The question is at what pressure the volume per atom of SrBiNO2 (I4/mcm) equals 14.2 Å³, give or take 0.1 Å³. Each run is a PET-OMAD-S calculation in UPET 0.3.1. Only a fixed set of settings can be run here: 0, 2.5, 5 and 7.5 GPa.

The first run, at 0 GPa, gives 14.8 Å³. So far the result is too high. We know that pressure lowers the volume per atom. That points to 2.5 GPa, which gives 14.5 Å³.

The last two runs, joined by a straight line, point to about 5.0 GPa. So the next run is at 5 GPa, the nearest setting available, and it gives 14.2 Å³. Good enough. The search is finished.